We calculate the Debye temperature of 9 crystals of space group P-6m2 with r2SCAN in the unnamed code, one candidate at a time, until one comes within 10.0 K of 446.4 K.

From earlier calculations, the mean nearest-neighbour distance of every candidate is already known:

| candidate | mean nearest-neighbour distance (Å) |
|---|---|
| InAg2Au | 2.898 |
| AlGaIn2O6 | 1.960 |
| TiTaCo6 | 2.446 |
| AlGaIn2S6 | 2.442 |
| HfWN2 | 2.197 |
| BaAlSi | 2.858 |
| CuIr3 | 2.656 |
| AlGaIn2Se6 | 2.580 |
| LuGaIn2O6 | 2.065 |

For crystals of space group P-6m2, earlier calculations suggest that as mean nearest-neighbour distance rises, Debye temperature tends to fall. The choice of the next candidate follows this trend.

To begin, we calculate InAg2Au and obtain 171.3 K.

Since we fell short, the next choice is HfWN2, with a smaller mean nearest-neighbour distance of 2.197 Å. Its result is 558.0 K.

From the last two results, a linear estimate gives a mean nearest-neighbour distance of about 2.399 Å. AlGaIn2S6, at 2.442 Å, is the closest remaining candidate, and the calculation gives 341.9 K.

The search ends here without a match. Based on the results so far and the rule that guided the search, the wanted crystal should have a mean nearest-neighbour distance between 2.197 Å and 2.442 Å, but none of the untried candidates falls in that range. The closest result came from AlGaIn2S6, at 341.9 K.